Among 9 crystals of four elements, the aim was to find one with a bulk modulus of 132.26 GPa, within 4.00 GPa. Each candidate was calculated separately with PET-MAD-S 1.6 in UPET.

From earlier calculations, the volume per atom of every candidate was already known. These values are listed below.

```
candidate           volume per atom (Å³)
Nb12Al2GaSn (Fm-3)                  17.8
In2AgBiSe2 (I-4m2)                  31.3
CsZrCuN2 (P-4m2)                    19.9
In5Ag4AuSn2 (Cm)                    22.4
Ti2NbRu4W (Pmmm)                    14.9
In4SbAsP2 (Cm)                      28.5
Mg4CdHg5Te10 (C2)                   34.7
AlInSbAs (P3m1)                     28.9
GaIn5Sb3As3 (Pm)                    30.6
```

Earlier results for crystals of four elements showed that those with a larger volume per atom mostly had a lower bulk modulus, and this was used to guide the choice of candidates.

I started with Mg4CdHg5Te10, which gave 37.87 GPa. To bring the value up, a candidate with a smaller volume per atom was needed. The choice was In5Ag4AuSn2, at 22.4 Å³, and its result was 51.57 GPa. Because the result was too low, the search turned to a smaller volume per atom. Ti2NbRu4W, with a volume per atom of 14.9 Å³, gave 193.97 GPa. The last two results, joined by a straight line, pointed to a volume per atom of about 18.2 Å³. The next candidate was therefore Nb12Al2GaSn, with 17.8 Å³, and it gave 132.42 GPa. This crystal was therefore the one sought, found after four runs.